## Screening crystals that contain oxygen for a target maximum lasting d-shell moment

The goal is a maximum lasting d-shell moment of 0.95 μB, within 0.10 μB, among 13 crystals that contain oxygen. The candidates are calculated one by one with PBEsol+DMFT in w2dynamics 1.1.5 on the bands of Quantum ESPRESSO 7.5. Structure relaxation was done separately with PBEsol before the calculations shown here. The calculations assume a paramagnet at 600 K. The table below collects the maximum instantaneous d-shell moment for every candidate, taken from earlier calculations.

```
candidate          max. instantaneous moment of a d shell (μB)
TiZnO3 (R-3)                                               1.2
TiVO4 (I4_1md)                                             1.6
SrMnWO6 (P312)                                             3.2
MoO2 (P4_2/mnm)                                            2.1
CrBiO3 (R3c)                                               3.0
NbSi3O8 (Cmmm)                                             1.5
SrMoO3 (I4/mcm)                                            1.8
MgVO2 (C2/m)                                               2.9
CoCu3Pt4O8 (R-3m)                                          1.2
Mg2VO3 (C2/m)                                              3.0
Lu2CuO4 (I4/mmm)                                           0.8
RuSbO3 (R3c)                                               1.3
BaCu3O4 (Cmmm)                                             0.9
```

To pick candidates, we rely on what earlier results for crystals that contain oxygen show: those with a larger maximum instantaneous d-shell moment mostly also have a larger maximum lasting d-shell moment.

For RuSbO3, the first candidate, the calculation yields 0.21 μB. Because the result is too low, we choose SrMoO3 next, whose maximum instantaneous d-shell moment of 1.8 μB is larger. Its value is 0.45 μB. A linear estimate based on the last two results points to a maximum instantaneous d-shell moment of about 2.8 μB. Among the candidates still open, MgVO2 (2.9 μB) is nearest, giving 2.86 μB. Drawing a straight line through the two latest results suggests a maximum instantaneous d-shell moment of roughly 2.0 μB. The closest remaining crystal is MoO2, at 2.1 μB, which yields 1.59 μB. The search is closed without a match. In the course of four runs, the computed results and the search rule together indicated that the crystal we want should have a maximum instantaneous d-shell moment between 1.8 μB and 2.1 μB, yet none of the candidates still left to try has a maximum instantaneous d-shell moment in that span. The closest we came was with SrMoO3, at 0.45 μB.